# How the Fermi velocity of ScPt3 (Cu3Au type) responds to strain along [001] under uniaxial stress

This search looks for the strain along [001] under uniaxial stress that brings the Fermi velocity of ScPt3 (Cu3Au type) to 3.856 ×10⁵ m/s. A deviation of up to 0.006 ×10⁵ m/s is accepted. All runs use PBEsol in the unnamed code. Runs were possible only at the settings 0, +1.5, +3 and +4.5 %.

The starting point is 0 %. It gives 3.925 ×10⁵ m/s. Since the first setting lies at one end of the range, a result that is too high leaves only one side open. The search moves to +1.5 %. This run gives 3.897 ×10⁵ m/s. A straight line through the last two runs reaches the target at about +3.7 %. The nearest available setting is +3 %. It gives 3.858 ×10⁵ m/s. The tolerance is met, and the search stops after three runs.